### Finding a crystal with a set effective hole mass among crystals that contain nitrogen

Using PBEsol in CP2K, I calculate the effective hole mass of one candidate at a time, looking among 13 crystals that contain nitrogen for a value of 0.46 mₑ within 0.03 mₑ. All calculations start from structures relaxed with r2SCAN.

The table below lists the band gap of every candidate, taken from earlier calculations.

| candidate | band gap (eV) |
|---|---|
| Zr3Si3N8 (P-6) | 1.964 |
| Ga5AsP3N (Imm2) | 0.402 |
| Zr3Hf3SN6O2 (Cm) | 1.255 |
| La2Lu2N3F3 (Pm) | 1.084 |
| AlGa4InN6 (P3m1) | 0.823 |
| Ge3Sn3N8 (R-3m) | 0.586 |
| Y2Br3N (Ibam) | 2.689 |
| LaZrNO2 (I2_12_12_1) | 2.119 |
| Al5GaN6 (Amm2) | 2.837 |
| Sc4InN5 (R-3m) | 0.403 |
| NaAsNF (R3m) | 1.317 |
| ZrCdN2 (P3m1) | 1.237 |
| ZrHfSN2 (Cm) | 0.925 |

Among crystals that contain nitrogen, a larger band gap has mostly gone with a larger effective hole mass in earlier results. This guides which candidate I try next.

Starting with Al5GaN6, I obtain 0.52 mₑ.

The result is above the target. Next is LaZrNO2, whose band gap is smaller at 2.119 eV. It gives 1.16 mₑ.

For LaZrNO2, the value went the wrong way, which shows that the band gap is only part of the picture. Being too high, the result pointed to a crystal with a smaller band gap. That was Zr3Hf3SN6O2, at 1.255 eV, with a result of 0.66 mₑ.

From a straight line through the two latest results, the target lies near a band gap of 0.909 eV. ZrHfSN2, with 0.925 eV, is closest and gives 0.46 mₑ.

This is the crystal I was looking for, so the search ends here.